# Finding the strain along a shortest lattice vector under uniaxial stress at which WTeSe (single layer) reaches a target band gap

At which strain along a shortest lattice vector under uniaxial stress does the band gap of WTeSe (single layer) reach 1.37 eV, within 0.01 eV? Calculations with PBEsol in GPAW 26.7.0 answer this. Calculations can be done at 0, +0.75, +1.5 and +2.25 % and at no other setting.

The first run, at 0 %, gives 1.47 eV. A value that is too high at the outermost setting leaves a single direction open. The search therefore continues with +0.75 % and obtains 1.45 eV. The last change went the right way without reaching the target. Continuing to +1.5 % gives 1.41 eV. A straight line through the two latest results crosses the target near +2.25 %. The closest available setting is +2.25 %, and it yields 1.37 eV. This is within the tolerance, and the search ends.